A search among crystals that contain silicon for a crystal with a given mean nearest-neighbour distance

The task is to find, among 10 crystals that contain silicon, a crystal with a mean nearest-neighbour distance of 1.91 Å to within 0.01 Å. Each candidate is calculated in turn with SevenNet-0+D3(BJ) in SevenNet 0.13.0.

Each candidate's mean atomic mass, already known, appears in the table below.

| candidate | mean atomic mass (u) |
|---|---|
| Gd2WSiO8 (I-4) | 54.53 |
| MgSiN2 (I-42d) | 20.10 |
| HfSi2N4 (Cc) | 41.53 |
| Si2GeSnO8 (Cmm2) | 31.29 |
| Ti2SiO6 (C222) | 24.42 |
| La2SiGeO7 (Cm) | 44.59 |
| HfSiSn2O8 (Immm) | 47.67 |
| Ru4SiGe3 (R3) | 81.28 |
| SiGeSn2O8 (Pmmm) | 38.84 |
| Al2SiO5 (P-1) | 20.26 |

Among crystals that contain silicon, a higher mean atomic mass has mostly gone with a larger mean nearest-neighbour distance in earlier results, which helped direct the search. Starting with Ru4SiGe3, the calculated mean nearest-neighbour distance is 2.43 Å. The result is above the target, so Si2GeSnO8, with a lower mean atomic mass of 31.29 u, is calculated next and gives 1.82 Å. A straight line through the last two results puts the target at a mean atomic mass of about 38.67 u. Of the remaining candidates, SiGeSn2O8 comes closest (38.84 u), and it gives 1.91 Å. That places it within the tolerance, and the search concludes after three runs.